The aim is to find the pressure at which the minimum direct gap of Al2CO (P-6m2) reaches 3.73 eV, within 0.01 eV. Calculations with PBE0@PBE in GPAW 26.7.0 answer this. The structures were not relaxed at the level used here. They were relaxed beforehand with PBEsol. Only the settings 0, 3, 6 and 9 GPa are accessible in the calculations.

A first calculation is made at 6 GPa. It yields 3.82 eV. The result lies above the target. To find the direction, a second run follows at 0 GPa, giving 3.63 eV.

Following a straight line through the two latest results, the target should lie near 3.2 GPa. The run is made at 3 GPa and yields 3.73 eV. The result meets the target of 3.73 eV within the tolerance. No further run is needed, and the search ends after three runs.